# Searching over the biaxial strain in the (001) plane for a target mean nearest-neighbour distance in NaAg3I4 (P-43m)

Using tblite 0.8.0 with GFN1-xTB, we search for the biaxial strain in the (001) plane at which the mean nearest-neighbour distance of NaAg3I4 (P-43m) equals 2.869 Å within 0.001 Å. Calculations can only be run at the following settings: -1.5, -0.75, 0, +0.75 and +1.5 %.

Starting at 0 %, we obtain 2.872 Å. The value so far is too high. Since stretching a crystal usually moves its atoms apart, the next setting should be −1.5 %, which gives 2.866 Å. A linear estimate from the last two runs puts the target at about −0.75 %. The nearest setting we can use is −0.75 %, giving 2.869 Å. The target of 2.869 Å is met within the tolerance, and the search ends here.